At which biaxial strain in the (0001) plane does the density of Li4PCl (R-3m) reach 1.55 g/cm³, within 0.01 g/cm³? Calculations with PET-OMat-S in UPET answer this. We can compute the crystal only at -4.5, -3, -1.5 and 0 %.

Starting at 0 %, we get 1.42 g/cm³.

The value so far is too low. Since stretching a crystal usually lowers its density, the next run moves to -3 %, which gives 1.50 g/cm³.

A straight line through the last two runs reaches the target at about -4.9 %. The nearest available setting is -4.5 %, and it gives 1.54 g/cm³.

This one is within the tolerance, and the search finishes.